This section seeks the strain along [001] under uniaxial stress at which BaTiO3 (cubic perovskite) attains a uniaxial stress of −5.8 GPa, to within 0.5 GPa, using PET-MAD-S 1.6+D3(BJ) as implemented in UPET. Calculations are available only at -2, -1, +1 and +2 %, so the answer can be given only in terms of these settings.

The search begins at −1 %, where the calculation yields −2.7 GPa.

The present value is too high. Given that more stretching needs more tensile stress, the appropriate step is towards −2 %, and the run at that setting returned −5.6 GPa. With this value inside the tolerance, the search is complete, having taken two runs in total.